The aim is to find, among 11 crystals that contain indium, one with a minimum direct gap of 1.256 eV to within 0.070 eV. I compute the minimum direct gap for one candidate at a time using rSCAN in GPAW. For the crystal structures, I relied on a prior relaxation performed with PBE.

I use the known mean atomic mass of the candidates, given below, to guide the search.

| candidate | structure | mean atomic mass (u) |
|---|---|---|
| AlInCu2O4 | P-3m1 | 42 |
| Al2GaInO6 | R3 | 33 |
| AlGaIn2N4 | Cm | 48 |
| GaInCu2O4 | P-3m1 | 47 |
| Ga2InP3 | P3m1 | 58 |
| GaIn3O6 | R3 | 51 |
| AlIn2As2P | Cm | 73 |
| GaInN2 | R-3m | 53 |
| GaInN2 | P3m1 | 53 |
| ScInCu2O4 | P-3m1 | 44 |
| Sc2InN3 | P-3m1 | 41 |

For crystals that contain indium, earlier results indicate that the minimum direct gap is mostly smaller where the mean atomic mass is higher. This guides my choice. The first candidate is AlInCu2O4, for which I obtain 1.621 eV. The value lies above the target, so I select GaInCu2O4, with a higher mean atomic mass of 47 u. I find 1.222 eV. This crystal is the one sought, as its value is close enough to 1.256 eV to meet the tolerance.